### Thickness of a film with (110) faces needed for a given density of states near the Fermi level in AlCo (CsCl type)

Goal: find the thickness of a film with (110) faces at which the density of states near the Fermi level of AlCo (CsCl type) reaches 0.45 states/eV per atom, within 0.01 states/eV per atom. Calculations with r2SCAN in VASP 6.6.1. Structures were relaxed beforehand with PBEsol. The available settings are 6, 8, 10 and 12 Å, and no others can be run.

At 6 Å the result is 0.73 states/eV per atom. Too high on the first run, which already used an extreme setting. The search can only continue on the opposite side. 8 Å gives 0.60 states/eV per atom. The last step helped but fell short. Going on to 10 Å gives 0.54 states/eV per atom. The step went the right way but too little. At 12 Å the result is 0.45 states/eV per atom. That meets the target of 0.45 states/eV per atom within tolerance. Search closed after four runs.